For CdGeP2 (I-42d), the strain along [100] under uniaxial stress was sought at which the minimum direct gap equalled 1.23 eV to within 0.01 eV. The minimum direct gap was calculated with r2SCAN using GPAW. The calculations were restricted to -1.5, -0.75, 0, +0.75 and +1.5 %, and no other settings were available.

At +0.75 %, the initial calculation yielded 1.19 eV. This was lower than the target. A single result did not show in which direction to move, so the calculation was repeated at 0 %, which gave 1.21 eV. A straight line through the last two results reached the target at about -0.75 %. The nearest available setting was -0.75 %, which gave 1.23 eV. This met the target of 1.23 eV within the tolerance, and no further runs were made.

The table below lists each of these runs in the order in which it was performed.

| strain (%) | minimum direct gap (eV) |
|---|---|
| 0.75 | 1.19 |
| 0 | 1.21 |
| -0.75 | 1.23 |